The biaxial strain in the (010) plane at which MgSiO3 (P2_1/c) reaches a target minimum direct gap

To find the biaxial strain in the (010) plane for which the minimum direct gap of MgSiO3 (P2_1/c) is 5.71 eV (within 0.01 eV), I ran a series of r2SCAN calculations in the unnamed code. Only -1.6, -0.8, 0, +0.8 and +1.6 % can be used as settings.

The first run, at +1.6 %, gives 5.52 eV. The value from the first run, taken at an end of the range, was too low. The settings left to try all lie on the same side of it. Of these, 0 % is next, with a result of 5.64 eV. A straight line through the last two runs reaches the target at about -0.93 %. The nearest available setting is -0.8 %, which gives 5.71 eV. The value is within the tolerance, so the search was complete after three runs.